Which of 11 crystals that contain silver has a minimum direct gap of 1.86 eV, within 0.05 eV? To find out, the minimum direct gap was calculated for one candidate after another with LDA in SIESTA. The mean atomic mass of each candidate is already known and is listed in the table below.

\begin{tabular}{lrr}
\hline
candidate & structure & mean atomic mass (u) \\
\hline
TiAg4Se2S2 & P-42\_1m & 77.9 \\
Mg2GaAgSe4 & Pmn2\_1 & 67.8 \\
LiAl2AgTe4 & I-4 & 84.9 \\
ZnAg2GeS4 & I-4 & 60.2 \\
ScAgO2 & R-3m & 46.2 \\
AgBiF4 & Pmn2\_1 & 65.5 \\
LiAl2AgSe4 & I-4 & 60.6 \\
Zn2AlAgTe4 & I-42m & 97.0 \\
Ag4WO4 & I4/mmm & 75.5 \\
AlAgS2 & P3m1 & 49.7 \\
AgSbSe2 & P3m1 & 96.9 \\
\hline
\end{tabular}

The choice of candidates was guided by earlier results for crystals that contain silver, in which a higher mean atomic mass is mostly accompanied by a smaller minimum direct gap.

The first candidate is ScAgO2, and its minimum direct gap comes out as 2.69 eV. The value is above the target, so the next candidate has a higher mean atomic mass. This is Mg2GaAgSe4 (67.8 u), which gives 1.41 eV. A linear estimate based on the last two results suggests a mean atomic mass of about 60.2 u. Of the remaining crystals, ZnAg2GeS4 (60.2 u) lies nearest to this, and its result is 0.84 eV. The result for ZnAg2GeS4 moved away from the target, against the rule of thumb, so the mean atomic mass is clearly not all that matters. The search continues below. Since the result is too low, I moved to AlAgS2, whose mean atomic mass is lower at 49.7 u, and this gives 1.90 eV. The result is within the tolerance of the target, which means this is the crystal being looked for. The search took four runs.